Aim: find the biaxial strain in the (0001) plane at which GeSb4Te7 (P-3m1) has a density of 6.212 g/cm³ (tolerance 0.010 g/cm³). Method: rVV10, run in the unnamed plane-wave code. Possible settings for the runs: -2.4, -1.2, 0, +1.2 and +2.4 % only.

Began at 0 % and got 6.071 g/cm³. -1.2 % next, because the value is too low and stretching a crystal usually lowers its density. Result: 6.139 g/cm³. The last two runs, joined by a straight line, meet the target at roughly -2.5 %. Using -2.4 %, the nearest available, gives 6.212 g/cm³. Inside the tolerance, so search finished. Total: three runs.

For reference, the full list of runs, in the sequence they were done:

```
strain (%)	density (g/cm³)
0	6.071
-1.2	6.139
-2.4	6.212
```